Question: at which biaxial strain in the (001) plane does the minimum direct gap of Si2GeO6 (C222) reach 6.442 eV, within 0.004 eV? Calculations with HSE06@PBE in GPAW are used to find out. The crystal structures were relaxed beforehand with PBE. Runs can be done only at 0, +1, +2 and +3 %.

First run at +2 %: 6.417 eV. The value is below the target. To learn the direction, +3 % is tried next and gives 6.372 eV.

Straight-line estimate: +1.4 %. The run at +1 %, nearest to it, yields 6.443 eV. That is within the tolerance of the target, so the search stops here.